Which of 9 crystals with the rock-salt structure has a Debye temperature of 497.82 K, within 20.00 K? To answer this, I calculated the Debye temperature of one candidate after another with AM05 in SIESTA.

For reference, the candidates and their mean nearest-neighbour distance, known from earlier calculations, are:

```
candidate  mean nearest-neighbour distance (Å)
NbN                                     2.1925
SnSb                                    3.0594
VN                                      2.0416
SnTe                                    3.1715
SrO                                     2.5747
BaO                                     2.7689
YAs                                     2.8804
MgO                                     2.1239
HfN                                     2.2513
```

To choose among the candidates, I relied on earlier results for crystals with the rock-salt structure: in these, the Debye temperature is mostly lower where the mean nearest-neighbour distance is larger. For the first candidate, SnTe, the calculation gives 227.81 K. Because this is too low, I picked BaO next, with a smaller mean nearest-neighbour distance (2.7689 Å). The calculation yields 312.24 K. To raise the result, I turned to SrO, which has a smaller mean nearest-neighbour distance of 2.5747 Å. Its result is 449.62 K. Since the result falls short of the target, the next candidate has a smaller mean nearest-neighbour distance. I took HfN (2.2513 Å) and obtained 508.35 K. This crystal is therefore the one I was looking for.